At which volume per atom does the pressure of Sc (diamond) come to -0.3 GPa within 0.1 GPa? This was determined from a series of LDA calculations performed with VASP. Runs are available at 24.819, 25.898, 28.056, 29.136, 30.214 and 30.918 Å³ and at no other settings.

A calculation at 29.136 Å³ gives a value of -0.8 GPa.

Given that a smaller volume means a higher pressure, and that the value found so far is too low, the search continues at 24.819 Å³. The result there is 0.6 GPa.

The last two values, joined by a straight line, point to about 27.59 Å³. Since 28.056 Å³ is the closest available setting, it was used next and gives -0.3 GPa.

This lies within the tolerance, and the search ends here.

The table below lists all the calculations described above in the order in which they were carried out.

| volume per atom (Å³) | pressure (GPa) |
|---|---|
| 29.136 | -0.8 |
| 24.819 | 0.6 |
| 28.056 | -0.3 |